Finding the pressure that gives AlGa3O6 (Cm) a set lattice parameter c

At which pressure would the lattice parameter c of AlGa3O6 (Cm) come to 5.7564 Å, within 0.0030 Å? We answered this with PBE runs in VASP. The search was limited to the settings for which runs were possible, namely 0, 2, 4 and 8 GPa.

The first run, at 0 GPa, gave 5.8257 Å. The result so far was too high. It is known that pressure usually shortens the lattice parameters, so 4 GPa was chosen next and gave 5.7885 Å.

A linear estimate from the last two runs put the target near 7.5 GPa, so we ran at 8 GPa, the closest setting available. It gave 5.7564 Å. That result lay close enough to the target of 5.7564 Å, so no further runs were made.

For reference, the table gives every run in the order it was made.

```
pressure (GPa)   c (Å)
0               5.8257
4               5.7885
8               5.7564
```